# Matching a required elastic constant C11 within a set of crystals of space group F-43m that contain cadmium

Among 10 crystals of space group F-43m that contain cadmium, one is sought whose elastic constant C11 equals 18.55 GPa within 3.00 GPa. The candidates are calculated one after the other with PET-MAD-S 1.6 in UPET. For each candidate, the formation energy has already been calculated. The values are as follows.

\begin{tabular}{lr}
\hline
candidate & formation energy (eV/atom) \\
\hline
Mg2TlCd & 0.0605 \\
LiCdPtSn & -0.5186 \\
Na2CdSi & -0.0247 \\
CaLaCd4 & -0.3810 \\
LiCdPdSn & -0.4655 \\
MgCdAuSn & -0.0429 \\
BaLaCd4 & -0.3320 \\
SrLaCd4 & -0.3579 \\
LiCdAuSn & -0.2668 \\
LiIn2Cd & -0.1261 \\
\hline
\end{tabular}

Among crystals of space group F-43m that contain cadmium, the elastic constant C11 has in earlier results mostly fallen as the formation energy rises, and the search is guided accordingly.

Starting with Na2CdSi, the calculated elastic constant C11 is 58.92 GPa. Since the value is too high, a candidate with a higher formation energy is chosen, namely Mg2TlCd (0.0605 eV/atom). The calculation gives 20.59 GPa. This crystal is therefore the one sought, and the search ends.